**Which of the films that contain carbon has the wanted density of states near the Fermi level**

Here are 11 films that contain carbon. We want one whose density of states near the Fermi level comes to 0.177 states/eV per atom, within 0.030 states/eV per atom. Candidates are calculated one after another with PBE in CP2K 2026.2. For each candidate, the mean nearest-neighbour distance comes from earlier calculations. They are listed below.

| candidate | crystal structure | film | mean nearest-neighbour distance (Å) |
|---|---|---|---|
| ZrHfC2(110) | P4/mmm | 11.6 Å | 2.28 |
| W6C5(010) | C2/m | 9.1 Å | 2.11 |
| Zr2Hf3W5C5(11-20) | – | 8 Å, Zr at the surface | 2.11 |
| Co2C(001) | Pnnm | 5.7 Å | 1.85 |
| TiC(001) | rock salt | 10.7 Å | 2.13 |
| TaV3C2(10-10) | – | 10 Å, Ta at the surface | 2.02 |
| Ti2CN(110) | P4/mmm | 6.4 Å | 2.09 |
| Nb2C(11-20) | CdI2 type | 4.7 Å | 2.10 |
| TiNbC(11-20) | P3m1 | 7.7 Å | 2.08 |
| YNi2B2C(100) | I4/mmm | 5.3 Å | 1.84 |
| NbV3C2(10-10) | – | 10 Å, Nb at the surface | 2.02 |

Earlier results for films that contain carbon show a pattern. Those with a larger mean nearest-neighbour distance mostly have a lower density of states near the Fermi level. That helps steer the search. The first calculation is for Co2C(001). It yields 1.651 states/eV per atom. That is too high, so the next candidate should have a larger mean nearest-neighbour distance. The choice is ZrHfC2(110), whose mean nearest-neighbour distance is 2.28 Å. It gives 0.159 states/eV per atom. This crystal is the one the search was looking for.